### Finding the biaxial strain in the (100) plane at which Ga3AsN2 (I-4m2) has the desired density

At what biaxial strain in the (100) plane does the density of Ga3AsN2 (I-4m2) reach 6.038 g/cm³, within 0.020 g/cm³? This is determined by calculations with PBE in Quantum ESPRESSO. The runs are restricted to the settings -4.5, -3, -1.5 and 0 %. Intermediate values cannot be computed.

The initial run at -3 % gives a value of 5.935 g/cm³. It is known that stretching a crystal usually lowers its density. With the current value too low, this points to -4.5 % as the next setting, which gives 6.038 g/cm³. This value meets the tolerance, and no further runs are needed.